Matching a target minimum direct gap within a set of crystals of four elements

Which of 13 crystals of four elements has a minimum direct gap of 0.9 eV, to within 0.1 eV? To answer this, the minimum direct gap is calculated candidate by candidate with rVV10, using the unnamed code.

The table below gives, for each candidate, the mean nearest-neighbour distance obtained in earlier calculations.

| candidate | structure | mean nearest-neighbour distance (Å) |
|---|---|---|
| ScGaBN3 | Amm2 | 1.70 |
| Sr2HfSnO6 | P4/mmm | 2.23 |
| TeH5C5N3 | P-1 | 1.22 |
| WMoTe2S2 | Cm | 2.54 |
| ScTaPb2O6 | Pmm2 | 2.08 |
| ZnPbTeSe | R3m | 2.74 |
| In2Bi2Te3S3 | Pm | 2.81 |
| W3MoTeSe7 | Cm | 2.59 |
| ScPbPCl2 | P-6m2 | 2.78 |
| ScPbSbBr2 | P-6m2 | 3.01 |
| Sn2AsPCl2 | Pm | 2.48 |
| PbAs2Te2S2 | R-3m | 2.86 |
| Sr2NbBiO6 | Pmm2 | 2.11 |

Earlier results for crystals of four elements show that those with a larger mean nearest-neighbour distance mostly have a smaller minimum direct gap, and this guides the choice of the next candidate. The search starts with Sr2HfSnO6, whose minimum direct gap is calculated to be 2.7 eV. Because the last result is too high, we move to ScPbSbBr2, whose mean nearest-neighbour distance of 3.01 Å is larger. The calculation yields 0.5 eV. The straight line through the last two results hits the target near 2.87 Å in mean nearest-neighbour distance. Of the crystals left, PbAs2Te2S2 is nearest, with 2.86 Å. It comes out at 0.4 eV. The calculation for PbAs2Te2S2 does not follow the rule of thumb and leaves the value further from the target. The mean nearest-neighbour distance is therefore not the sole factor, and the search continues. To raise the value toward the target, a crystal with a smaller mean nearest-neighbour distance is chosen next: WMoTe2S2, at 2.54 Å, which gives 0.9 eV. With this value inside the tolerance, the crystal sought has been found, and the search ends after four runs.